## Dependence of the volume per atom of InN (zinc blende) on pressure

This section determines the pressure at which the volume per atom of InN (zinc blende) equals 15.067 Å³ to within 0.070 Å³, using r2SCAN calculations in the unnamed code. Within the present scheme, calculations are possible exclusively at 0, 5, 10 and 15 GPa.

The initial run is made at 15 GPa and yields 14.301 Å³. The current value is too low. It is known that pressure lowers the volume per atom. The search therefore moves to 10 GPa, which yields 14.674 Å³.

Linear estimation from the last two results places the target near 4.7 GPa. The closest setting available is 5 GPa, where the value is 15.108 Å³. The result is within the tolerance, so the search is complete after three runs.